The aim was to find the strain along [100] under uniaxial stress at which the density of Fe3NiPdPt (Amm2) reached 11.089 g/cm³, within 0.009 g/cm³. This was answered with PBE calculations in VASP 6.6.1. No runs were possible between or beyond the listed settings, which were -1.6, -0.8, 0, +0.8 and +1.6 %.

The search began at 0 %, which gave 11.132 g/cm³. The value so far was too high. Since stretching a crystal usually lowers its density, the next run used +1.6 %, which gave 11.050 g/cm³. From the last two runs, a linear estimate pointed to about +0.84 %. At +0.8 %, the nearest setting available, the result was 11.091 g/cm³. The value lay within the tolerance, which ended the search.